## Locating a wanted volume per atom among crystals of space group P2_1/c that contain fluorine

This entry searches 14 crystals of space group P2_1/c that contain fluorine for a volume per atom of 12.4 Å³ within 0.2 Å³, calculating one candidate at a time by PBE+U in VASP.

The mean atomic mass of each candidate is already known and is listed below.

```
candidate   mean atomic mass (u)
Mg2VMnF10                   24.6
MnNiHg2F10                  50.3
K2MnNiF8                    28.7
VMnHg2F10                   49.8
Na2TlFeF6                   42.0
NiRh2F8                     37.9
Li2CrAgF6                   28.8
NiSeO3F                     34.1
NiSO3F                      26.3
In2CoF8                     40.1
Mn3CuO2F6                   31.2
NaLi2VF6                    20.2
LiNi3O2F6                   27.4
NaVAg2F6                    40.4
```

The choice is guided by a trend seen earlier for crystals of space group P2_1/c that contain fluorine. Where the mean atomic mass is higher, the volume per atom is mostly larger as well.

1. NaVAg2F6 comes first and gives 14.2 Å³.
2. To bring the value down I take Li2CrAgF6, whose mean atomic mass of 28.8 u is lower. It yields 12.3 Å³.

With this result the crystal matches the target, and I stop.